The task is to find the pressure at which the lattice parameter a of ZrNb5N6 (R32) reaches 5.144 Å, within 0.002 Å. We answer it with PBEsol calculations in VASP. Calculations are available only at 0, 1.5, 3 and 6 GPa, so the answer has to be chosen from among these settings.

A first calculation at 0 GPa yields 5.176 Å. We know that pressure usually shortens the lattice parameters. With the value so far too high, this tells us to continue with 1.5 GPa, and that run yields 5.168 Å. The linear estimate from the last two runs is about 6.0 GPa, so the next run is at the nearest available setting, 6 GPa. It gives 5.145 Å. That is close enough to the target, and the search is complete after three runs.